We look among 12 crystals of space group Pmm2 for one whose density is 11.32 g/cm³, to within 0.40 g/cm³. Each candidate is calculated separately with r2SCAN in the unnamed plane-wave code.

Known beforehand, the mean atomic mass of the candidates:

| candidate | mean atomic mass (u) |
|---|---|
| Mo2SiC | 58 |
| TaWSiC | 101 |
| Ga4SbAs2P | 73 |
| TaGeSnC | 96 |
| CuIrWMo | 134 |
| BeCdSeS | 58 |
| Na2AgAuTeSe | 93 |
| AgIrWMo | 145 |
| Zr2Hf4Ni3Pt3Ge6 | 116 |
| Ta2SiC | 100 |
| TaVN2 | 65 |
| TiNbCN | 42 |

For crystals of space group Pmm2, earlier results point one way: a higher mean atomic mass mostly comes with a higher density. The choice of candidate follows this.

Starting with BeCdSeS, we get a density of 4.63 g/cm³.

Below target. Next is TaWSiC, with a higher mean atomic mass of 101 u. Result: 12.40 g/cm³.

A linear estimate puts the required mean atomic mass at about 95 u. Among the remaining crystals TaGeSnC, at 96 u, is nearest. Its result is 8.17 g/cm³.

Too low. So next a crystal with a higher mean atomic mass: Ta2SiC, whose mean atomic mass is 100 u. It gives 11.56 g/cm³.

This is the crystal that was sought, with a value matching 11.32 g/cm³.